Choosing the thickness of a film with (11-20) faces that gives AlInAsP (R3m) a target minimum direct gap

At which thickness of a film with (11-20) faces does AlInAsP (R3m) reach a minimum direct gap of 2.0 eV, within 0.1 eV? This is answered with PBEsol calculations in VASP. Only the settings 4.1, 8.1, 12.2 and 16.3 Å are available for calculation.

Starting at 8.1 Å, the result is 1.5 eV.

This value is too low. One run does not show which way to move, so a second run is made at 4.1 Å. It gives 2.0 eV.

The target is met within the tolerance. The search ends with this run.